Target: a Young's modulus of 124.97 GPa for LaC2 (I4/mmm), to within 1.00 GPa, by varying the pressure. Calculations were done with PBEsol in VASP 6.6.1. Calculations can only be run at the following settings: 0, 2.5, 5, 7.5 and 10 GPa.

The first run, at 0 GPa, gives 103.19 GPa. The opening run used the end setting and fell short. Only one side of the range is left to try, so the next run uses 2.5 GPa, giving 109.47 GPa. Drawing a straight line through the last two results suggests about 8.7 GPa. The nearest setting we can use is 7.5 GPa, giving 119.99 GPa. Linearly, the target should lie near 9.9 GPa. The closest setting available is 10 GPa, and it gives 124.31 GPa. This is close enough to 124.97 GPa, and the search ends after four runs.